From 13 crystals that contain oxygen, a crystal with a density of 5.01 g/cm³, within 0.20 g/cm³, was sought. Each candidate was calculated individually with PET-OMAD-S in UPET. For all candidates, the mean atomic mass had been determined previously. The values are listed below.

\begin{tabular}{lrr}
\hline
candidate & structure & mean atomic mass (u) \\
\hline
CO2 & P6\_222 & 15 \\
LaAgW2O8 & C2/m & 62 \\
ScAuO2 & R-3m & 68 \\
Co3Pd2PtO6 & C2/m & 57 \\
In2SiGeO7 & Cm & 40 \\
AlCo2CuO4 & C2/m & 34 \\
Ca4S3O & Pm-3m & 34 \\
WMoO6 & P4mm & 47 \\
ScTaO4 & C2/c & 48 \\
Ga3In5O12 & P1 & 49 \\
Zn4S3O & P-43m & 47 \\
Si2SnO6 & C222 & 30 \\
Ca4SeO3 & Pm-3m & 36 \\
\hline
\end{tabular}

Earlier results for crystals that contain oxygen showed that those with a higher mean atomic mass mostly had a higher density. This guided the choice of candidates.

A first calculation for LaAgW2O8 yielded a density of 7.34 g/cm³. The next candidate, WMoO6, was chosen for its lower mean atomic mass of 47 u, because the previous value was too high. It gave 5.60 g/cm³. Fitting a straight line to the last two points gave a mean atomic mass of roughly 42 u for the target. The candidate nearest to this, In2SiGeO7 (40 u), gave 5.35 g/cm³. According to a linear estimate, the target corresponded to a mean atomic mass of about 30 u. The next candidate was Si2SnO6 (30 u), which gave 3.08 g/cm³. A straight line through the last two results placed the target at a mean atomic mass of about 39 u. Of the remaining candidates, Ca4SeO3 came closest (36 u) and gave 3.49 g/cm³. The search ended without a match. From the results obtained and the rule that guided the search, the mean atomic mass of the wanted crystal was expected to lie between 36 u and 40 u, but none of the untried candidates fell in that range. The closest result was that of In2SiGeO7, at 5.35 g/cm³.